At which biaxial strain in the (010) plane does the density of Hf2TiWO8 (C2/m) reach 8.219 g/cm³, within 0.010 g/cm³? We answer this with PBE calculations in GPAW 26.7.0. No setting other than -0.8, 0, +0.8 and +1.6 % can be sampled.

We start at +0.8 % and obtain 8.135 g/cm³. -0.8 % is chosen next because the value is too low and stretching a crystal usually lowers its density. This run gives 8.295 g/cm³.

A linear estimate from the last two points places the target near -0.04 %. We run the closest setting, 0 %, and obtain 8.216 g/cm³. No further adjustment is required, as this result meets the tolerance.